**Minimum direct gap of SnSe2 (CdI2 type) as a function of strain along [1-100] under uniaxial stress**

At which strain along [1-100] under uniaxial stress does the minimum direct gap of SnSe2 (CdI2 type) reach 1.543 eV, to within 0.010 eV? Calculations with HSE06@PBE in GPAW 26.7.0 answer this. The structures used here were relaxed in advance at the PBE+D3(BJ) level. No setting other than -2.25, -1.5, -0.75 and 0 % can be run.

At 0 %, the first calculation gives 1.463 eV. The first run used the setting at one end of the range, and its value was too low. Only settings on one side remain, so -0.75 % is next. It gives 1.544 eV. The result is within the tolerance. The search is complete after two runs. An interpolation between the runs gives about -0.741 % for exactly 1.543 eV.